Task: find the strain along [110] under uniaxial stress that brings the Fermi velocity of TiAl (P4/nmm) to 3.269 ×10⁵ m/s. The result may deviate by 0.001 ×10⁵ m/s. We compute with PBE in CP2K. The crystal structures were relaxed beforehand with PBEsol. The available settings are 0, +1, +2 and +3 %. No others can be used.

We start at 0 %. The result is 3.272 ×10⁵ m/s.

An extreme setting was tried first. The value there is too high. Only one direction is left open. Setting +1 % is run next. It yields 3.269 ×10⁵ m/s. That lies within the tolerance. The search took two runs.